At which share of Sb replaced by As does the lattice parameter a of InSb (zinc blende) come to 6.30 Å, within 0.02 Å? Calculations with PET-OMAD-S in UPET 0.3.1 give the answer. Results can be looked up for the settings 0, 25, 50, 75 and 100 %, but not for any intermediate setting.

The first run, at 25 %, gives 6.41 Å.

This value is too high. With only one run we cannot tell in which direction to move, so we try 50 % next and get 6.31 Å.

With this result the target of 6.30 Å is met, and the search ends.